Which of 11 crystals that contain iridium has a density of states near the Fermi level of 0.687 states/eV per atom, within 0.040 states/eV per atom? We calculate the density of states near the Fermi level for one candidate at a time, with PBE in CP2K 2026.2.

Here are the candidates with their known mean atomic mass:

| candidate | mean atomic mass (u) |
|---|---|
| LiIr (WC type) | 99.58 |
| LiZn2Ir (Heusler) | 82.48 |
| Sr2IrS2O2 (I4/mmm) | 66.23 |
| Ni2AuIr (Pmmm) | 126.64 |
| Ba2Ir2N3F3 (Fmm2) | 75.81 |
| IrRuSiGe (Pmn2_1) | 98.50 |
| Sr2MgIrO6 (Fm-3m) | 48.78 |
| CuIr (P4/mmm) | 127.88 |
| Al3CoPtIr (P4mm) | 87.86 |
| Lu2CoIrC2 (Pmmm) | 104.19 |
| PtIr (R-3m) | 193.65 |

Earlier results show a rule for crystals that contain iridium: if the mean atomic mass is higher, the density of states near the Fermi level is mostly higher too. The choice follows this rule.

The first candidate is CuIr, with a density of states near the Fermi level of 1.552 states/eV per atom. Since the value is too high, the next candidate has a lower mean atomic mass: Sr2MgIrO6 with 48.78 u, giving 0.689 states/eV per atom. So this is the crystal we wanted, found after two runs.